Finding the number of layers that gives WS2 (P6_3/mmc) a chosen ionisation energy

At which number of layers does the ionisation energy of WS2 (P6_3/mmc) come to 5.299 eV, within 0.040 eV? Calculations with HSE06@PBE in GPAW 26.7.0 give the answer. Before these calculations, all structures had been relaxed with PBE+D3(BJ). Calculations are available only at the following settings: 1, 2, 3 and 5 layers.

The first run, at 2 layers, gives 5.481 eV. This value is too high. With only one run we cannot tell in which direction to move, so we try 3 layers next and get 5.327 eV. With this result the target of 5.299 eV is met, and the search ends.